Choosing the pressure for a desired effective electron mass in W3MoS8 (P-6m2)

This section determines the pressure for which W3MoS8 (P-6m2) attains an effective electron mass of 0.50 mₑ, to within 0.01 mₑ, using r2SCAN calculations in Quantum ESPRESSO 7.5. The crystal structures were not relaxed with the method used for the properties but, in a preceding step, with PBE+D3(BJ). The calculations are possible at the settings 0, 1.5, 3 and 6 GPa and at no others.

The first calculation, at 0 GPa, gives 0.56 mₑ. With the first run at an extreme setting and its value too high, all remaining choices lay on one side. Of these, 1.5 GPa was taken next. Its result was 0.52 mₑ.

The last step went in the right direction but not far enough, so the next run is made further on, at 3 GPa. It gives 0.50 mₑ. This is close enough to the target to end the search, which took three runs in total.

The table below lists all of the runs described above, in the order in which they were carried out.

| pressure (GPa) | electron mass (mₑ) |
|---|---|
| 0 | 0.56 |
| 1.5 | 0.52 |
| 3 | 0.50 |